Among 14 crystals of space group Cmmm, which has a volume per atom of 32.80 Å³, within 1.00 Å³? To find out, we calculated the volume per atom of one candidate at a time with PBE in VASP 6.6.1. Before the search, the mean atomic mass of each candidate was already available. It is listed below.

```
candidate  mean atomic mass (u)
In2Se3                       93
CsLa4                       138
Nd2CdC2                      85
Li3ZrO                       26
HoAuF4                       73
MgTi2N                       34
Si3SnO8                      28
MgCd2O3                      50
Y                            89
BaTiO3                       47
Mg3ZnO4                      25
SbSe5                        86
WMo3Ge8                      88
MgZr2N4                      38
```

Among crystals of space group Cmmm, a higher mean atomic mass mostly goes with a larger volume per atom, according to earlier results. This guides which candidate to try next.

Starting with BaTiO3, we obtain a volume per atom of 13.11 Å³. Too low a value calls for a higher mean atomic mass. The next candidate is In2Se3, at 93 u, and it gives 36.64 Å³. A straight line through the last two results puts the target at a mean atomic mass of about 85 u. Of the candidates left, Nd2CdC2 comes nearest (85 u), and it gives 18.55 Å³. A linear estimate from the last two results places the target near a mean atomic mass of 91 u. The closest remaining candidate is Y, at 89 u, which gives 32.93 Å³. This crystal therefore meets the requirement, and no further candidates need to be calculated.